Ba2Bi (I4/mmm): setting the volume per atom by means of biaxial strain in the (001) plane

At which biaxial strain in the (001) plane does Ba2Bi (I4/mmm) attain a volume per atom of 47.2 Å³, within a tolerance of 0.1 Å³? Calculations with PBE in VASP are used to answer this. Runs can be carried out at -1, 0, +1 and +2 % only.

Starting at 0 %, the value obtained is 46.5 Å³.

The present value is too low. As stretching a crystal usually gives it more volume, the appropriate next setting is +1 %. The calculation at this setting gives 47.2 Å³.

The deviation from 47.2 Å³ is within the tolerance. The search is therefore complete after two runs.